# Searching films that contain phosphorus for a target ionisation energy

I ask which of 12 films that contain phosphorus has an ionisation energy of 5.19 eV, within 0.05 eV, and calculate the ionisation energy one candidate at a time with PBE in Quantum ESPRESSO.

I start from the mean nearest-neighbour distance values of the candidates, known from earlier calculations and collected in the following table.

```json
[
  {"candidate": "In2SbP(11-20)", "crystal structure": "R3m", "film": "8.9 Å", "mean nearest-neighbour distance (Å)": 2.6385},
  {"candidate": "AlP(110)", "crystal structure": "zinc blende", "film": "7.8 Å", "mean nearest-neighbour distance (Å)": 2.3459},
  {"candidate": "Ca2PI(11-20)", "crystal structure": "R-3m", "film": "8.6 Å", "mean nearest-neighbour distance (Å)": 2.8765},
  {"candidate": "GaIn5P6(10-10)", "crystal structure": "P31m", "film": "12.5 Å", "mean nearest-neighbour distance (Å)": 2.4871},
  {"candidate": "In4AsP2N(11-20)", "crystal structure": "R3m", "film": "4.1 Å", "mean nearest-neighbour distance (Å)": 2.3713},
  {"candidate": "SnP(11-20)", "crystal structure": "P-3m1", "film": "8.3 Å", "mean nearest-neighbour distance (Å)": 2.4087},
  {"candidate": "Hg2PBr(11-20)", "crystal structure": "R3m", "film": "4.3 Å", "mean nearest-neighbour distance (Å)": 2.4826},
  {"candidate": "AlGa4P5(100)", "crystal structure": "Imm2", "film": "5.8 Å", "mean nearest-neighbour distance (Å)": 2.3594},
  {"candidate": "BP(11-20)", "crystal structure": "wurtzite", "film": "11.2 Å", "mean nearest-neighbour distance (Å)": 1.9253},
  {"candidate": "Al2InSbP2(010)", "crystal structure": "–", "film": "12 Å, Sb at the surface", "mean nearest-neighbour distance (Å)": 2.4290},
  {"candidate": "AlIn2AsP2(11-20)", "crystal structure": "P3m1", "film": "6.2 Å", "mean nearest-neighbour distance (Å)": 2.4749},
  {"candidate": "Al2SbP(11-20)", "crystal structure": "R3m", "film": "12.4 Å", "mean nearest-neighbour distance (Å)": 2.4462}
]
```

Since earlier results for films that contain phosphorus mostly pair a larger mean nearest-neighbour distance with a lower ionisation energy, I use the mean nearest-neighbour distance to pick which candidate to try.

1. For the first candidate, AlP(110), the calculation gives 5.78 eV.
2. The result exceeds the target. I therefore choose In2SbP(11-20), whose mean nearest-neighbour distance is larger at 2.6385 Å, and obtain 4.84 eV.
3. A linear estimate from the last two points gives a mean nearest-neighbour distance of about 2.5296 Å. I therefore calculate GaIn5P6(10-10), with 2.4871 Å the closest remaining, and get 5.21 eV.

The value agrees with 5.19 eV within the tolerance, so this crystal is the answer to the search.